# Selecting among films with (010) faces that contain germanium by work function

To find a crystal with a work function of 4.69 eV within 0.05 eV among 15 films with (010) faces that contain germanium, candidates are calculated one after another with PBEsol in the unnamed plane-wave code. The table below lists the mean nearest-neighbour distance of every candidate, taken from earlier calculations.

```
candidate        crystal structure                     film  mean nearest-neighbour distance (Å)
Si4Ge6SnPb(010)                 Cm                   12.2 Å                                 2.46
Si3GeC(010)                     Cm                    5.3 Å                                 2.03
Ti2VSi2Ge(010)                   –    9 Å, V at the surface                                 2.53
Ti2Si2GeC(010)                   –    9 Å, C at the surface                                 2.04
Ti2PdSi2Ge(010)                  –   9 Å, Pd at the surface                                 2.54
Ti4PdSi2Ge(010)                  –   7 Å, Pd at the surface                                 2.53
HfTiGe2(010)                P2_1/m                    9.5 Å                                 2.58
Cu2GeS3(010)                  Imm2                   16.5 Å                                 2.22
NiPt5SiGe3(010)               Amm2                    6.9 Å                                 2.40
NiPtGe2(010)                P2_1/c                    5.9 Å                                 2.37
Pd2SiGe(010)                Pmc2_1                   18.5 Å                                 2.44
W2Si3Ge(010)                  Cmmm                    7.9 Å                                 2.54
Rh2SiGe(010)                Pmc2_1                    6.4 Å                                 2.32
Ni8PtSi2Ge(010)                  –  10 Å, Pt at the surface                                 2.31
Pt2SiGe(010)                Pmc2_1                   12.0 Å                                 2.41
```

Earlier results for films with (010) faces that contain germanium show that those with a larger mean nearest-neighbour distance mostly have a smaller work function, and this guides the choice of candidates.

The search opens with Ti2PdSi2Ge(010), at 4.31 eV. This is too low, so a crystal with a smaller mean nearest-neighbour distance is next: NiPt5SiGe3(010), with 2.40 Å. It gives 4.93 eV. Joining the last two points by a straight line gives about 2.45 Å as the mean nearest-neighbour distance for the target. Among those left, Si4Ge6SnPb(010) at 2.46 Å is nearest, with a result of 4.71 eV. With this result the crystal sought is found, and no further candidates are examined.